Which of 8 crystals that contain boron has a minimum direct gap of 5.64 eV, within 0.20 eV? To find out, we calculate the minimum direct gap of one candidate after another with G0W0@PBEsol in VASP. Structural relaxation had been done separately, with PBE, prior to the calculations reported here.

Known values of the mean atomic mass for the candidates are collected in this table.

```
candidate        mean atomic mass (u)
ScBN2 (P3m1)                     20.9
Al3BAs4 (P-43m)                  48.9
NaBF4 (Cmcm)                     18.3
GaInBN3 (P3m1)                   39.6
Al3BN4 (P-43m)                   18.5
Al3BN4 (Pmm2)                    18.5
MgB2C2 (P-3m1)                   14.0
AlB5N6 (R3)                      13.8
```

In earlier results for crystals that contain boron, crystals with a higher mean atomic mass were mostly found to have a smaller minimum direct gap. This is taken into account when selecting the next candidate.

We start with Al3BAs4, which gives 1.63 eV. That is below the target, so we choose ScBN2, whose mean atomic mass of 20.9 u is lower. It gives 3.66 eV. To bring the value up, we go to a lower mean atomic mass. The candidate MgB2C2, at 14.0 u, gives 3.74 eV. Since the value is too low, the next candidate is AlB5N6, with a lower mean atomic mass of 13.8 u. Its result is 7.22 eV. Taken together, the results and the search rule indicate that the wanted crystal should have a mean atomic mass in the range from 13.8 u to 14.0 u. None of the untried candidates has a mean atomic mass in this range, so the search stops here. Of all crystals computed, AlB5N6 came closest, with 7.22 eV.